The aim of this series is to determine at which pressure the minimum direct gap of Mg3ZnO4 (P4/mmm) reaches 3.62 eV, within 0.02 eV. Calculations with PBEsol in VASP 6.6.1 are used to answer this. The runs are restricted to 0, 2.5, 5 and 10 GPa, and no other settings are available.

The initial run was made at 0 GPa and produced 3.50 eV. The starting setting was the most extreme one available. Its value fell short of the target. Settings on the far side do not exist, so the search moved the other way. With 5 GPa, the value is 3.74 eV.

On a straight-line estimate through the last two results, the target lies at about 2.5 GPa. The next run was therefore made at 2.5 GPa, the nearest possible setting, and gave 3.62 eV. The result is within the tolerance, so no further runs are required.